The task is to find the biaxial strain in the (001) plane at which Ti2Si3Ge (P2/c) has a density of 4.764 g/cm³, within 0.010 g/cm³. The calculations are carried out with r2SCAN in VASP 6.6.1. The runs are restricted to 0, +1, +2 and +3 %, and no other settings can be used.

Starting at 0 %, we obtain 4.842 g/cm³. Our value is too high. It is known that stretching a crystal usually lowers its density, so the search continues with +2 %. This gives 4.685 g/cm³. A linear estimate from the last two runs puts the target at about +1.0 %. The nearest setting we can use is +1 %, giving 4.762 g/cm³. The target of 4.764 g/cm³ is met within the tolerance, and the search ends here.

The runs discussed so far are summarised below, in the order in which they were performed.

```
strain (%)	density (g/cm³)
0	4.842
2	4.685
1	4.762
```